**Finding the strain along [110] under uniaxial stress that gives AlPtMo6 (Pm-3) a chosen mean nearest-neighbour distance**

For AlPtMo6 (Pm-3), the task is to find the strain along [110] under uniaxial stress at which the mean nearest-neighbour distance equals 2.504 Å to within 0.002 Å. The runs below are PBEsol calculations done in VASP. Keep in mind that the settings are fixed in advance. Only -3, -1.5, 0, +1.5 and +3 % can be used.

We start at +3 %. This gives 2.517 Å. To correct a value that is too high, we use the fact that stretching a crystal usually moves its atoms apart. This leads to +1.5 %, and the run gives 2.513 Å. From the last two runs, a linear estimate gives about -1.9 %. The run at -1.5 %, the nearest setting available, yields 2.501 Å. Between -1.5 % and +1.5 %, the value passes the target. So the next run is at 0 %, and it yields 2.510 Å. Neither -1.5 % nor 0 % gives a result within the tolerance, although 2.504 Å lies between their results and no setting exists between them. Of the two, -1.5 % is closer, with 2.501 Å. If we draw a straight line between the two results, it meets the target at about -1.0 %.

For reference, the following table collects every run from this section in the order they were made.

```
strain (%),mean nearest-neighbour distance (Å)
3,2.517
1.5,2.513
-1.5,2.501
0,2.510
```